We look for the biaxial strain in the (0001) plane that brings the density of HfTiS4 (P-3m1) to 4.90 g/cm³, allowing a tolerance of 0.02 g/cm³. The calculations use PBE+D3(BJ) in GPAW 26.7.0. Calculations are available only at -2, -1, 0, +1 and +2 %, so the answer has to be one of these settings.

The first run, at 0 %, gives 4.93 g/cm³. The value so far is too high. Since stretching a crystal usually lowers its density, the next setting to try is +1 %, which gives 4.85 g/cm³. No available setting meets the tolerance. The neighbouring settings 0 % and +1 % bracket 4.90 g/cm³, yet both miss it. 0 % comes closest, with 4.93 g/cm³, and linear interpolation puts the target at roughly +0.4 %.